At which biaxial strain in its plane does MoO3 (single layer) have a band gap of 3.008 eV, to within 0.030 eV? We address this with HSE06 calculations in VASP. The geometries used here come from an earlier relaxation with PBEsol. Runs were possible only at the settings -1.5, -0.75, 0, +0.75 and +1.5 %.

Run one is at 0 %, with a result of 2.874 eV. This is too low. One run does not show which direction to go, so a second run is made at +0.75 %. It gives 3.009 eV.

The result is within the tolerance. No further runs are needed. The exact target of 3.008 eV would lie at roughly +0.744 %, by interpolation between the runs.